The search ran over 9 crystals of space group Fdd2, looking for an effective electron mass of 0.306 mₑ within 0.030 mₑ. Candidates were calculated one after another with PBEsol in VASP.

Here is the band gap for each candidate, as known from earlier calculations.

| candidate | band gap (eV) |
|---|---|
| Sb2O3 | 2.850 |
| As2Se5 | 1.384 |
| AlGaInAs3 | 0.494 |
| Mn3O4 | 0.675 |
| Ta2Te2O9 | 2.748 |
| Au2GeS3 | 0.605 |
| Sr3As4 | 0.517 |
| Ta2Te2Se9 | 0.352 |
| As2O3 | 3.495 |

We relied on a trend from earlier results for crystals of space group Fdd2: a larger band gap mostly came with a larger effective electron mass.

Our first calculation was for Au2GeS3 and gave an effective electron mass of 0.369 mₑ. Since the result was above the target, we moved to a smaller band gap and took AlGaInAs3 (0.494 eV), which gave 0.038 mₑ. That was too low, so the next crystal had a larger band gap. It was Sr3As4, with 0.517 eV, and it gave 0.310 mₑ. That matched 0.306 mₑ, which made this the crystal we had been after.